The goal is a minimum direct gap of 2.06 eV, within 0.05 eV, found among 9 sheets that contain tin. The minimum direct gap of each candidate is calculated in turn with rev-vdW-DF2 in VASP 6.6.1.

We have the mean nearest-neighbour distance for all candidates from earlier calculations. They are listed here.

```
candidate,form,mean nearest-neighbour distance (Å)
PtSn2S6,single layer,2.4766
HgSnSe2,single layer,2.7012
V2Sn3O8,3 layers,1.8358
Hf4TiSnS12,single layer,2.5089
Sn3Se5S,single layer,2.6779
HfSn2Se5S,single layer,2.6606
ZnSnTe2,2 layers,2.7306
CdSn5O6,2 layers,2.1881
SnSb2Te4,"turned 180°, Te over Te",3.0735
```

In earlier results for sheets that contain tin, the minimum direct gap was mostly smaller where the mean nearest-neighbour distance was larger. This helps decide which candidate to try.

We start with HfSn2Se5S and get 0.85 eV. Since the result is too low, we turn to V2Sn3O8, which has a smaller mean nearest-neighbour distance (1.8358 Å). It gives 2.04 eV. That fits the target of 2.06 eV. The crystal is found after two runs.